Calculations with MACE-MPA-0 in MACE, done one candidate at a time, were used to find which of 11 crystals of space group R-3m has an elastic constant C12 of 116.84 GPa, within 4.00 GPa.

For reference, here is the mean nearest-neighbour distance of every candidate, taken from earlier calculations:

```
candidate   mean nearest-neighbour distance (Å)
Li4AlAgAu2                                 2.66
Sc3Zn2GaO8                                 2.05
GePb4                                      2.86
Cd4SnS5                                    2.77
LuSiO                                      2.25
ZrTi4N5                                    2.14
ZnSiN2                                     2.01
CdPbTe2                                    3.13
MgGa2N2                                    2.08
AlInBi2                                    3.02
In4C3                                      2.24
```

Earlier results for crystals of space group R-3m show that those with a larger mean nearest-neighbour distance mostly have a lower elastic constant C12. That guides the choice here.

1. LuSiO first: 92.41 GPa.
2. Too low, so next a crystal with a smaller mean nearest-neighbour distance: Sc3Zn2GaO8 (2.05 Å), which gives 117.95 GPa.

This crystal meets the target within the tolerance. Total: two runs.